Candidates from crystals of 5 elements with a prescribed density

Which of 12 crystals of 5 elements has a density of 4.713 g/cm³ within 0.200 g/cm³? To answer this, candidates were calculated one after another using PBEsol as implemented in VASP 6.6.1. For all candidates, the mean atomic mass is available beforehand, as listed below.

| candidate | mean atomic mass (u) |
|---|---|
| KMg2BO3F2 (R32) | 20.5 |
| HfTiSn2Pb4O12 (I4mm) | 74.2 |
| Al2Ga3InP3N3 (P31m) | 42.7 |
| Sr2Ti2Bi2OF2 (I4/mmm) | 82.5 |
| Zr4Ta4SiCN4 (C222) | 84.6 |
| MgZn2Al2Si3N8 (Pm) | 25.3 |
| BaSrZnTeO6 (F-43m) | 51.4 |
| CsRbInAgBr6 (F-43m) | 92.0 |
| Zn2Hg4Te3SeS2 (Pm) | 121.6 |
| La3Y3TaNbSe14 (P1) | 93.8 |
| Ga2InCu3Se3S3 (P31m) | 64.8 |
| AlGa2InP3N (Cm) | 48.5 |

For crystals of 5 elements, earlier calculations indicate that the density is mostly higher where the mean atomic mass is higher. This relation informed the order in which candidates were examined.

1. The calculation for Zn2Hg4Te3SeS2, the first candidate, gives 7.178 g/cm³.
2. Since the result is too high, a candidate with a lower mean atomic mass was selected, namely CsRbInAgBr6 (92.0 u), which gives 4.737 g/cm³.

This crystal is therefore the one sought, and the search ends here.